# Finding the strain along [010] under uniaxial stress that gives CuRh (Pmma) a target maximum atomic spin moment

For CuRh (Pmma), find the strain along [010] under uniaxial stress that gives a maximum atomic spin moment of 0.607 μB, to within 0.004 μB. You compute each setting with PBE in GPAW. For this task, you pick your runs from -2.4, -1.2, 0, +1.2 and +2.4 % and from nothing else.

At 0 %, the first calculation yields 0.659 μB.

The value is above the target. A single run gives no direction, so you try +1.2 % next and get 0.675 μB.

The last step went the wrong way, so the next run goes to the other side, to -1.2 %. It gives 0.640 μB.

A straight line through the two latest points meets the target at roughly -3.5 %. At -2.4 %, the nearest setting, the result is 0.606 μB.

This lies within the tolerance, so the search stops.